For Al4Te2SeS (P3m1), the pressure is sought at which the band gap equals 1.100 eV within a tolerance of 0.030 eV. The calculations use r2SCAN+D4 in the unnamed plane-wave code. At settings other than 0, 2, 4 and 8 GPa, no runs could be done.

At 4 GPa, the first calculation yields 0.954 eV.
This value is too low. Since a single run does not indicate in which direction to proceed, a second run is made at 8 GPa. It gives 0.753 eV.
Drawing a straight line through the two most recent results gives an estimate of about 1.1 GPa. At the nearest available setting, 2 GPa, the value is 1.103 eV.
The deviation from the target is now within the tolerance, and the search is concluded.